The task is to identify, among 11 crystals that contain aluminium, a crystal whose band gap equals 3.1 eV within 0.1 eV. Calculations are performed with HSE06 in VASP 6.6.1 for one candidate at a time. The structures used here were not relaxed in the present calculations but had previously been relaxed with PBEsol. To guide the search, we use the mean atomic mass, which is known for each candidate and is shown below.

```
candidate    structure  mean atomic mass (u)
Al3InP4          P-4m2                  40.0
Al5InP6             Cm                  36.3
AlInO3             R3c                  38.0
ScAlN2          Pmc2_1                  25.0
AlGa3As3P           Pm                  61.5
Al2GaSbAs2        P3m1                  65.9
Al3SbAs2          P3m1                  58.8
YAl4BN6           P3m1                  24.3
LaYAl2O6         P-3m1                  37.8
Y2AlGaN4          P2/m                  41.3
AlGa2In2Sb5        R3m                 100.5
```

Earlier results for crystals that contain aluminium show that those with a higher mean atomic mass mostly have a smaller band gap, and this guides the choice of the next candidate.

The first candidate is Al2GaSbAs2, for which the band gap comes out as 0.7 eV.

Because the last result is too low, we move to YAl4BN6, whose mean atomic mass of 24.3 u is lower. The calculation yields 3.1 eV.

With this value inside the tolerance, the crystal sought has been found, and the search ends after two runs.